A target transverse speed of sound among crystals that contain sulfur

Which of 12 crystals that contain sulfur has a transverse speed of sound of 2.01 km/s, within 0.05 km/s? To find out, I calculated the transverse speed of sound with PET-OMAD-S in UPET for one candidate after another.

The table below gives the known mean atomic mass of every candidate.

```
candidate,mean atomic mass (u)
MgCd2SeS2 (P3m1),65
Mg2Hg2Te2SeS (Pmm2),102
CdHg3S4 (P-43m),105
NaNbS2 (P6_3/mmc),45
Hg5SeS4 (I-4m2),121
IrSbS (Pmn2_1),115
Hf2Sn2TeS7 (Cm),79
Cd2Hg2SeS3 (P3m1),100
Zn3CdTeSe2S (Cm),78
MgZn2CdS4 (R3m),49
MgHgS2 (P3m1),72
ZnCu2PbS4 (I-42m),66
```

Among crystals that contain sulfur, the earlier calculations mostly pair a higher mean atomic mass with a lower transverse speed of sound. I applied this rule only to crystals that contain sulfur when choosing the next candidate.

The first candidate was CdHg3S4. Its transverse speed of sound came out as 1.46 km/s. To bring the value up, I turned to a crystal with a lower mean atomic mass. That was Zn3CdTeSe2S, at 78 u, which gave 2.08 km/s. The last two results place the target at a mean atomic mass of about 81 u on a straight line. Nearest among the remaining crystals is Hf2Sn2TeS7 (79 u), which gave 2.00 km/s. With this result within the tolerance, the search is over after three runs, and this is the crystal I was after.